**Screening crystals that contain bismuth for a target effective hole mass**

The task is to find, among 12 crystals that contain bismuth, one whose effective hole mass is 1.166 mₑ, within 0.090 mₑ. I calculate candidates one by one with PBEsol in VASP. Here is the minimum direct gap for each candidate, as known from earlier calculations.

```
candidate,minimum direct gap (eV)
CaMg2Bi2 (P-3m1),0.509
K4BiPCl12 (R-3m),1.017
BaLaBiH8 (C2),1.407
Ge2BiSbS5 (Cm),0.277
CaMg2BiAs (P3m1),0.554
B6Bi (R-3m),1.055
Al2Ga5BiO12 (R3),2.585
VBi2SbO8 (I-4),2.221
In3BiO6 (R3),2.287
KHf2BiO6 (Amm2),3.909
ScBiSeO2 (I4mm),1.979
Al2GaBiO6 (Pm),2.722
```

For crystals that contain bismuth, earlier results show the minimum direct gap and the effective hole mass mostly rising together. I use this to pick the next candidate. The first candidate is Ge2BiSbS5, with an effective hole mass of 0.319 mₑ. That is too low, so I take a crystal with a larger minimum direct gap next: B6Bi, whose minimum direct gap is 1.055 eV. It gives 0.472 mₑ. The value is too low. Next is ScBiSeO2, with a larger minimum direct gap of 1.979 eV, and it gives 0.456 mₑ. With ScBiSeO2, the result gets worse instead of better, so the minimum direct gap does not settle everything. Since the result lies below the target, I pick Al2GaBiO6, whose minimum direct gap is larger at 2.722 eV. It gives 2.518 mₑ. A straight line through the last two results puts the target at a minimum direct gap of about 2.235 eV. Of the crystals left, VBi2SbO8 comes nearest (2.221 eV), and it gives 1.203 mₑ. It falls within the tolerance, so this crystal is the one, found after five runs.